At what strain along [001] under uniaxial stress is the transverse strain of Li2Se (antifluorite) -0.167 %, to within 0.030 %? We find out with PBE calculations in VASP. Runs are possible only at -1.6, -0.8, +0.8 and +1.6 %.

Starting at -1.6 %, the calculation returns 0.342 %. Because a crystal that is stretched in one direction usually shrinks across it, a value that is too high calls for a step toward -0.8 %. That run yields 0.168 %. A straight line through the last two runs reaches the target near +0.74 %. The nearest available setting is +0.8 %, which gives -0.165 %. That is within the tolerance. The search ends after three runs.